**Selection of a crystal with a given volume per atom from a set of crystals that contain hafnium**

Which of 10 crystals that contain hafnium has a volume per atom of 10.2 Å³, to within 0.4 Å³, is determined by calculating one candidate after another with r2SCAN in the unnamed code. The following table gives the known mean atomic mass of each candidate.

```
candidate              mean atomic mass (u)
Ba2HfS4 (I4/mmm)                         83
HfTiNbN3 (Imm2)                          60
Hf2Ta3NbN6 (P-6m2)                       90
Hf2Au (I4/mmm)                          185
HfTiGe2 (P4/mmm)                         93
HfRhSb (half-Heusler)                   134
Hf5C2N3 (R-3m)                           96
HfTiAsC (P3m1)                           78
HfV3O8 (Immm)                            38
HfWMoC3 (P3m1)                           82
```

Earlier results for crystals that contain hafnium show that those with a higher mean atomic mass mostly have a larger volume per atom. This was used to guide the choice of candidates.

1. A first calculation is performed for HfTiAsC and yields a volume per atom of 14.7 Å³.
2. A crystal with a lower mean atomic mass is required because the result lies above the target. HfV3O8, with a mean atomic mass of 38 u, is calculated next and gives 10.4 Å³.

This crystal is thus the one sought, and no further candidates were calculated. In total, two runs were made.